Screening crystals that contain phosphorus for a target density

Which of 12 crystals that contain phosphorus has a density of 5.45 g/cm³, within 0.09 g/cm³? We calculated the density with GFN1-xTB in tblite, one candidate at a time.

Below, each candidate is listed together with its known mean atomic mass.

| candidate | structure | mean atomic mass (u) |
|---|---|---|
| Al2Ga3InP6 | Cm | 47 |
| Al6As5P | Cm | 47 |
| Ga3AsP2 | I-4m2 | 58 |
| InP | NiAs type | 73 |
| In5AsP4 | I-4m2 | 77 |
| Al3Ga2InAs5P | Cm | 62 |
| In4SbAs2P | I-42m | 95 |
| B2PN | Pmn2_1 | 17 |
| Al8As5P3 | P2 | 43 |
| Al2Ga2InAsP4 | Cm | 51 |
| Ga3InAs2P2 | Cm | 67 |
| Al3In2P5 | Imm2 | 47 |

Earlier results establish a tendency within crystals that contain phosphorus: those with a higher mean atomic mass mostly have a higher density. The candidates were chosen with this in mind. For In5AsP4, the first candidate, the calculation yields 4.78 g/cm³. Since the result is too low, In4SbAs2P, whose mean atomic mass is higher at 95 u, was calculated next, giving 5.44 g/cm³. This agrees with the target of 5.45 g/cm³ within the tolerance, so this crystal is the one sought, identified after two runs.